To identify, among 11 crystals that contain magnesium, a crystal with a formation energy of -3.123 eV/atom to within 0.100 eV/atom, MACE-MPA-0 calculations in MACE 0.3.16 are carried out for one candidate after another. From earlier work, the mean nearest-neighbour distance is available for each of the candidates, and is collected in the following table.

```
candidate	mean nearest-neighbour distance (Å)
MgTi2O5 (Cmc2_1)	1.9214
MgAl2N2 (R-3m)	2.0140
Mg6ZnS7 (R-3m)	2.5930
MgCdTe2 (P-4m2)	2.8396
KMgSb (P6_3mc)	3.0598
Mg2HfTiO6 (R3)	1.9807
MgHfAl2O6 (Pmma)	1.9269
Mg2Zn3O5 (Cm)	1.9931
Mg2SnO4 (P-3m1)	2.0035
Mg3Zn2CdSe6 (P31m)	2.5484
KYMgH6 (P3m1)	2.0331
```

Which candidate to try is decided with reference to crystals that contain magnesium, for which earlier work shows that a larger mean nearest-neighbour distance is mostly accompanied by a higher formation energy.

1. For Mg6ZnS7, the first crystal calculated, the formation energy is -1.294 eV/atom.
2. As the result exceeds the target, the next candidate should have a smaller mean nearest-neighbour distance. MgTi2O5, with 1.9214 Å, yields -3.140 eV/atom.

This crystal therefore meets the requirement, and the search is complete.